Matching a chosen longitudinal speed of sound within crystals that contain carbon

Of 10 crystals that contain carbon, one is sought whose longitudinal speed of sound is 5.615 km/s, within 0.100 km/s. Runs use PBE in CP2K, one candidate after another.

Values of mean nearest-neighbour distance for the candidates come from earlier calculations and are given below.

| candidate | structure | mean nearest-neighbour distance (Å) |
|---|---|---|
| TiCO4 | F-43m | 1.456 |
| WMoSiC | P3m1 | 2.291 |
| GeSn2C | P3m1 | 2.381 |
| Ge3C | Pmn2_1 | 2.054 |
| Ge3C | R3m | 2.154 |
| HfC | NiAs type | 2.357 |
| Si2CO6 | C2 | 1.498 |
| ZrAlC2 | P4/mmm | 2.227 |
| Ge2PbC3 | P3m1 | 2.036 |
| Ta2SiC | P4/mmm | 2.408 |

Earlier results for crystals that contain carbon show that those with a larger mean nearest-neighbour distance mostly have a lower longitudinal speed of sound. This guides the choice here, though the rule is drawn from crystals that contain carbon only.

For WMoSiC, the first candidate, the longitudinal speed of sound is 6.776 km/s.

Too high. The next candidate should have a larger mean nearest-neighbour distance, so Ta2SiC (2.408 Å) is tried. It gives 5.613 km/s.

This is the crystal that was looked for, so the search ends here.